Among 17 films that contain gallium, a crystal is sought whose surface energy is 0.471 J/m² ± 0.040 J/m². Candidates are calculated one by one with MACE-MPA-0+D3(BJ) in MACE. Values of mean nearest-neighbour distance for the candidates, from earlier calculations:

| candidate | crystal structure | film | mean nearest-neighbour distance (Å) |
|---|---|---|---|
| GaN(10-10) | wurtzite | 13.8 Å | 1.91 |
| GaAlP2(100) | Pmn2_1 | 7.7 Å | 2.32 |
| Al2GaSb3(11-20) | P3m1 | 8.7 Å | 2.64 |
| NbGaO4(100) | C2/m | 17.9 Å | 1.91 |
| Ga4CdSb4S(11-20) | R3m | 8.6 Å | 2.56 |
| Ga3In2As5(010) | Cm | 4.1 Å | 2.47 |
| Al2GaAs2P(010) | Imm2 | 18.0 Å | 2.38 |
| AlGaInAs3(11-20) | P3m1 | 6.3 Å | 2.47 |
| GaAlSb2(11-20) | R3m | 8.8 Å | 2.64 |
| LuGaO3(11-20) | R3c | 8.1 Å | 1.94 |
| Ga4InAs2P3(11-20) | R3m | 6.0 Å | 2.38 |
| AlGaO3(0001) | R-3 | 4.5 Å | 1.82 |
| GaInN2(11-20) | R3m | 6.8 Å | 1.95 |
| GaBiO3(001) | C2/m | 20.7 Å | 2.04 |
| GaIn2AsP2(010) | Imm2 | 18.4 Å | 2.45 |
| Ga2O3(100) | C2/m | 6.0 Å | 1.88 |
| Ga3B2SbAs4(11-20) | R3m | 7.7 Å | 2.26 |

For films that contain gallium, earlier results indicate that the surface energy is mostly lower where the mean nearest-neighbour distance is larger. The search uses this as a guide. Calculation begins with GaBiO3(001), which gives 0.705 J/m². Too high. Next: Ga3B2SbAs4(11-20), with a larger mean nearest-neighbour distance (2.26 Å). Result: 0.470 J/m². With this result the crystal matches the target of 0.471 J/m² within the tolerance, and the search stops.